The biaxial strain in the (10-10) plane at which SiC (P3m1) has a density of 3.25 g/cm³ (tolerance 0.01 g/cm³) is determined from a series of PBEsol calculations with Quantum ESPRESSO. Calculations are available only at -2.4, -1.2, 0, +1.2 and +2.4 %.

Run 1: 0 %, result 3.22 g/cm³. The result is too low. The next setting, −1.2 %, was taken on the side indicated by the fact that stretching a crystal usually lowers its density. It gave 3.29 g/cm³. Neither −1.2 % nor 0 % gives a result within the tolerance, although the target 3.25 g/cm³ lies between their results and no setting lies between them. The better of the two is 0 %, at 3.22 g/cm³. The linear estimate for the target is about −0.5 %.